This report tracks a search for the share of Pb replaced by Sn that brings the density of SrPb3 (Cu3Au type) to 7.27 g/cm³ within 0.10 g/cm³, using MACE-MPA-0 in MACE. Only the settings 0, 33.3, 66.7 and 100 % are available for runs.

Run 1 at 100 % gives 6.35 g/cm³. Since the first run, at an extreme setting, came out too low, settings on only one side are left. Next: 66.7 %, giving 7.34 g/cm³. The run at 66.7 % gives 7.34 g/cm³, which meets the target. The search ends after two runs.